Worked exercise: from a list of 13 crystals that contain platinum, identify one with a mean nearest-neighbour distance of 2.08 Å, give or take 0.03 Å. The calculations use PBEsol in ABINIT and are done one by one. The table lists the candidates together with their mean atomic masses, which are already known.

\begin{tabular}{lrr}
\hline
candidate & structure & mean atomic mass (u) \\
\hline
Cs2PtC2 & P-3m1 & 97 \\
Na2Pt & P6\_3/mmc & 80 \\
PdPtTe2 & P-3m1 & 139 \\
Cs2PtGe2 & P-3m1 & 121 \\
AlPt & CsCl type & 111 \\
K2PtC2 & P-3m1 & 59 \\
PtSnS4 & Imma & 74 \\
Al2NiPt & Heusler & 77 \\
PtSnTe4 & Imma & 137 \\
Cs2PtSi2 & P-3m1 & 103 \\
CaPt2 & cubic Laves & 143 \\
SrPt2 & cubic Laves & 159 \\
ZrPt2Si2 & I4/mmm & 108 \\
\hline
\end{tabular}

In earlier results for crystals that contain platinum, those with a higher mean atomic mass have mostly had a larger mean nearest-neighbour distance, so we choose candidates with this in mind.

For the first candidate, ZrPt2Si2, we obtain a mean nearest-neighbour distance of 2.47 Å.

The result is above the target. The next candidate should have a lower mean atomic mass, and K2PtC2, at 59 u, gives 2.10 Å.

So this is the crystal we were seeking, and no further candidates need be examined.